### Screening crystals of two elements for a chosen density

Our goal is to find, among 12 crystals of two elements, a crystal with a density of 7.1 g/cm³, to within 0.4 g/cm³. The density is calculated with LDA in VASP, one candidate at a time.

To guide the choice we have the mean atomic mass for all candidates, as listed here.

```
candidate    structure  mean atomic mass (u)
Ag2O             Pn-3m                  77.2
Rb2O3            I-43d                  43.8
CuF          CsCl type                  41.3
BiSb           WC type                 165.4
CaS          rock salt                  36.1
LiMg              R-3m                  15.6
NbTe4           P4/mcc                 120.7
ZnIn3            Fm-3m                 102.5
Rb3Cd       Cu3Au type                  92.2
MgS        zinc blende                  28.2
Nb5Pd3            R-3m                  98.0
HfCd            P4/nmm                 145.4
```

Earlier results give a useful rule for crystals of two elements: where the mean atomic mass is higher, the density is mostly higher as well. We let this guide the choice.

1. We begin with Rb2O3. The calculation gives 4.1 g/cm³.
2. With the value below the target, Rb3Cd is tried next for its higher mean atomic mass of 92.2 u. The result is 3.0 g/cm³.
3. Rb3Cd doesn't follow the rule of thumb, since its result lies further from the target. So there is more to it than the mean atomic mass. As the result falls short of the target, HfCd, with a higher mean atomic mass of 145.4 u, is calculated next and gives 12.1 g/cm³.
4. A straight line through the last two results puts the target at a mean atomic mass of about 116.2 u. Of the crystals left, NbTe4 comes closest with 120.7 u, and it gives 7.2 g/cm³.

This is the one, so we stop the search here.